# Matching a required band gap within crystals of three elements

The task is to find which of 10 crystals of three elements has a band gap of 2.0 eV, within 0.2 eV. We calculate the band gap one candidate at a time with PBE+D3(BJ) in GPAW 26.7.0. The crystal structures come from an earlier relaxation with PBEsol. Each candidate's mean atomic mass is already known and appears below.

| candidate | mean atomic mass (u) |
|---|---|
| AgInTe2 (P3m1) | 119.5 |
| Ga2TeS2 (I4_1md) | 66.2 |
| InAgS2 (P3m1) | 71.7 |
| Cd4Te3Se (P-43m) | 113.9 |
| In2AsP (P-4m2) | 83.9 |
| SiCO4 (C222_1) | 17.3 |
| Zn3CdTe4 (Cm) | 102.4 |
| LiAg2F6 (P321) | 37.4 |
| Al2GaP3 (Cc) | 36.1 |
| AlPO4 (P2_1) | 20.3 |

The choice draws on earlier results for crystals of three elements: where the mean atomic mass is higher, the band gap is mostly smaller. Starting with AgInTe2, we obtain 0.0 eV. The value undershoots, so we select In2AsP, whose mean atomic mass of 83.9 u is lower. This gives 0.1 eV. That is too low, so the next candidate has a lower mean atomic mass: Ga2TeS2, at 66.2 u. It gives 2.1 eV. This crystal fits the target of 2.0 eV, and the search stops here.